Our candidates are 10 fluorine-doped crystals. The goal is a maximum gap near the Fermi level of 2.741 eV, within 0.060 eV. Each calculation uses HSE06 in the unnamed code and covers one crystal.

We already know the distance to the site's neighbours of each candidate from earlier calculations:

| candidate | crystal structure | defect | mean distance to neighbours (Å) |
|---|---|---|---|
| MgSiN2 | Pna2_1 | F-doped, cell of 32 atoms | 1.87 |
| CuPN2 | I-42d | F-doped, cell of 32 atoms | 1.91 |
| InAgSe2O8 | C2/m | F-doped, cell of 48 atoms | 1.94 |
| Mg2V2O7 | C2/m | F-doped, cell of 33 atoms | 1.95 |
| Zn2BiSbO6 | R-3 | F-doped, cell of 30 atoms | 2.25 |
| BaSi2 | Pnma | F-doped, cell of 24 atoms | 2.57 |
| KNbO3 | Amm2 | F-doped, cell of 40 atoms | 2.24 |
| NiMoO4 | P2/c | F-doped, cell of 24 atoms | 2.09 |
| Hf3N4 | I-43d | F-doped, cell of 28 atoms | 2.55 |
| SrTiO3 | I4/mcm | F-doped, cell of 40 atoms | 2.11 |

Earlier results give us a rule of thumb for fluorine-doped crystals. When the distance to the site's neighbours is larger, the maximum gap near the Fermi level is mostly smaller. This guides which candidate we try.

1. The first candidate is F-doped SrTiO3. Its maximum gap near the Fermi level comes out as 3.193 eV.
2. That is too high. So next we pick a crystal with a larger distance to the site's neighbours: F-doped KNbO3, at 2.24 Å. It gives 2.778 eV.

This is the crystal we were looking for.